## Which of the crystals that contain silicon has the required mean nearest-neighbour distance

We searched 14 crystals that contain silicon for a mean nearest-neighbour distance of 2.266 Å (tolerance 0.040 Å), calculating one candidate after another with PBEsol in SIESTA 5.4.2.

Each candidate's mean atomic mass, already known, is given below.

```
candidate           mean atomic mass (u)
Ga4Si2SeS (I-4)                       56
Co2SiGe (Pmc2_1)                      55
Sr2Ag2SiGe (Pmm2)                     82
CoNi2PdSi8 (Cm)                       42
BaYSiH (P-6m2)                        64
CoNiPd2Si2Sn2 (Pm)                    78
SrAg2Si2 (I4/mmm)                     72
ZrCoSiGe (Pm)                         63
Ni7PdSi8 (Cm)                         46
SiSb (WC type)                        75
SiSn (CsCl type)                      73
WSiC2 (Pmc2_1)                        59
SiC (Pnnm)                            20
Co3NiSi4 (R3)                         43
```

Going by earlier results for crystals that contain silicon, candidates with a higher mean atomic mass should mostly have a larger mean nearest-neighbour distance, so the choice is made on that basis.

The first candidate is CoNiPd2Si2Sn2, with a mean nearest-neighbour distance of 2.387 Å. Above the target, hence a lower mean atomic mass: SrAg2Si2, with 72 u, gives 2.632 Å. The rule of thumb fails for SrAg2Si2, whose result moved away from the target. Clearly the mean atomic mass is not the whole story, and the search continues. Since the result was above the target, I moved to a lower mean atomic mass and tried Ga4Si2SeS (56 u), which gave 2.418 Å. The last two results, taken on a straight line, point to a mean atomic mass near 45 u. Next is Ni7PdSi8, closest at 46 u. It gives 2.287 Å. So this is the one, and the search is complete after four runs.